## Target band gap of YSc6InN8 (C2/m): scan over pressure

The band gap of YSc6InN8 (C2/m) was to be brought to 0.284 eV, within 0.004 eV, by choice of the pressure. The runs used AM05 in VASP 6.6.1. The structures used here came from an earlier relaxation with PBE. Only the settings 0, 3, 6, 9 and 12 GPa were available for the runs.

The search began at 6 GPa, which gave 0.304 eV.

Too high so far. One run alone could not show the direction, and a second was made at 0 GPa, with 0.348 eV.

A linear estimate from the last two runs put the target at about 8.7 GPa. The run was made at 9 GPa, the nearest available, and gave 0.283 eV.

This was within the tolerance, and the search ended after three runs.